Aim of this experiment: find the strain along [001] under uniaxial stress that brings the volume per atom of InN (rock salt) to 12.890 Å³ (tolerance 0.006 Å³). Method: MACE-MPA-0, as implemented in MACE. The runs can only be carried out at the following settings: -0.75, 0, +0.75 and +1.5 %.

The first run, at 0 %, gives 12.931 Å³.
Known from physics: stretching a crystal usually gives it more volume. With the current value too high, the search moves to -0.75 % and obtains 12.894 Å³.
The target is reached within the tolerance after two runs, and the search is complete.